Which of the crystals of space group P3m1 that contain nitrogen has the wanted minimum direct gap

Which of 9 crystals of space group P3m1 that contain nitrogen has a minimum direct gap of 1.7 eV, within 0.1 eV? The minimum direct gap is calculated for one candidate at a time with PBEsol in FLEUR. The geometries used here come from an earlier relaxation with LDA. The mean atomic mass of each candidate is already known and listed below.

```
candidate  mean atomic mass (u)
LuInN2                       79
In3BN4                       51
YGaBiN3                      68
YAlGaN3                      38
YInN2                        58
GaInN2                       53
Al3BN4                       18
ScInN2                       47
InAlN2                       42
```

For crystals of space group P3m1 that contain nitrogen, the minimum direct gap mostly falls as the mean atomic mass rises. Earlier results show this. The choice of the next candidate follows it.

1. The first candidate is InAlN2. Its minimum direct gap comes out at 1.0 eV.
2. The value falls short. Moving to a lower mean atomic mass, the next candidate is YAlGaN3 (38 u). It gives 1.4 eV.
3. This is too low. A crystal with a lower mean atomic mass is next: Al3BN4, with 18 u. It gives 4.5 eV.

Search closed without a match after three runs. The results so far and the search rule put the wanted mean atomic mass between 18 u and 38 u. No untried candidate has a mean atomic mass in that interval. The closest result was that of YAlGaN3, at 1.4 eV.